We want to find the strain along [100] under uniaxial stress at which TaNbO5 (Pm) has a band gap of 3.124 eV, give or take 0.020 eV. The runs use G0W0@PBE in VASP. We started from structures that had been relaxed with PBEsol. Calculations are possible at -1, 0, +1 and +2 %, and at no other settings.

To begin, we calculate at 0 %. The result is 3.020 eV. This is too low. To find out which way the value moves, we make a second run at +1 % and get 3.080 eV. From the last two runs, a linear estimate lands at about +1.7 %. The closest setting we have is +2 %. There the value is 3.201 eV. The search ends without a match. The target 3.124 eV lies between the results for +1 % and +2 %, which are neighbouring settings, but neither result is within the tolerance. The closest is +1 %, with 3.080 eV. A straight line between the two results reaches the target at about +1.4 %.